At which share of Si replaced by Ge does the lattice parameter a of Si2N2O (Cmc2_1) reach 8.8481 Å, within 0.0200 Å? Calculations with LDA in CP2K 2026.2 answer this. The available runs use 0, 25, 50, 75 and 100 %, and nothing lies in between.

The search begins at 25 %, which gives 8.9420 Å. We need a second point, because the value is too high and one run does not show the way. At 0 % we get 8.8507 Å. That is close enough to the target of 8.8481 Å, and the search ends here.